The aim was to find the biaxial strain in the (0001) plane that brings the band gap of SiGeN2 (R3m) to 1.749 eV, within a tolerance of 0.004 eV, on the basis of PBE+D3(BJ) calculations carried out in Quantum ESPRESSO. Runs can be carried out only at -2, -1, 0, +1 and +2 %, with no intermediate settings.

Starting at 0 %, we obtain 1.741 eV. Being too low, this value called for a second run to establish the direction, and at -2 % we find 1.671 eV.

The value moved away from the target. Going in the opposite direction, to +2 %, gives 1.773 eV. The linear estimate based on the last two runs is about +1.1 %, and the closest setting that can be used, +1 %, gives 1.761 eV. No available setting reproduces 1.749 eV within the tolerance. The results for the neighbouring settings 0 % and +1 % enclose the target, and the one for 0 %, 1.741 eV, comes closest. Interpolating linearly between them places the target at about +0.4 %.